Among 12 crystals that contain zirconium, one with a formation energy of -3.2803 eV/atom ± 0.0800 eV/atom is sought. Each candidate is calculated in turn, using MACE-MPA-0+D3(BJ) in MACE 0.3.16.

For each candidate, the volume per atom is already available from earlier calculations. Values are listed below.

| candidate | structure | volume per atom (Å³) |
|---|---|---|
| Sr2ZrTiO6 | P4mm | 13.4 |
| ZrSnO4 | I4_1/amd | 13.6 |
| ZrSiO4 | I4_1/a | 10.1 |
| Zr3Se4S2 | C2/m | 23.7 |
| Sr2ZrPbO6 | P4/mmm | 15.0 |
| BaZrAl2O6 | I-42m | 10.9 |
| ZrHfSN2 | Cm | 13.9 |
| ZrAl2PbO6 | Imm2 | 10.8 |
| ZrSb2H2O6 | P-3m1 | 15.1 |
| ZrTiO4 | R-3m | 10.2 |
| ZrGeO4 | I4_1/a | 10.7 |
| Zr2HfTiO8 | P-4m2 | 11.0 |

Earlier results for crystals that contain zirconium show that those with a larger volume per atom mostly have a higher formation energy. This guides the choice of candidates.

1. ZrGeO4 is calculated first: -2.7747 eV/atom.
2. Too high. Next is ZrSiO4, with the smaller volume per atom of 10.1 Å³, giving -3.2936 eV/atom.

This crystal is the one sought. Search complete.